**Finding the pressure that gives Al4CuPt (Cmmm) a chosen volume per atom**

Problem: find the pressure for which the calculated volume per atom of Al4CuPt (Cmmm) lies within 0.1 Å³ of 16.7 Å³. Method: PET-MAD-S 1.6, in UPET. Only the following settings are available for runs: 0, 3, 6, 9 and 12 GPa.

A first calculation at 6 GPa yields 15.9 Å³. The value so far is too low. Since pressure lowers the volume per atom, the next setting should be 3 GPa. The run at 3 GPa gives 16.2 Å³. A straight line through the last two runs reaches the target at about −2.0 GPa. The nearest available setting is 0 GPa, which gives 16.6 Å³. Since this is within the tolerance, the search is finished after three runs.

For reference, all runs are collected in the following table in the order they were made.

\begin{tabular}{lr}
\hline
pressure (GPa) & volume per atom (Å³) \\
\hline
6 & 15.9 \\
3 & 16.2 \\
0 & 16.6 \\
\hline
\end{tabular}